## Finding the share of Sc replaced by Ga that sets the volume per atom of ScN (zinc blende)

At what share of Sc replaced by Ga does the volume per atom of ScN (zinc blende) reach 12.42 Å³, to within 0.10 Å³? We answer this with calculations using PBEsol in VASP 6.6.1. Runs are available at 0, 25, 62.5, 75 and 100 % only, so the answer must be sought among these settings.

We begin at 100 % and obtain 11.36 Å³. With the first run made at a limit of the range and its value too low, settings on only one side are left for consideration. 75 % is selected next. The result is 12.07 Å³.

The straight line through the last pair of points crosses the target at about 63 %, so the next run is at 62.5 %, the nearest setting. It yields 12.45 Å³. This lies within the tolerance, so we are finished after three runs.

The runs described above are listed in the table below, in the order in which they were carried out.

```
share replaced (%)  volume per atom (Å³)
100                                11.36
75                                 12.07
62.5                               12.45
```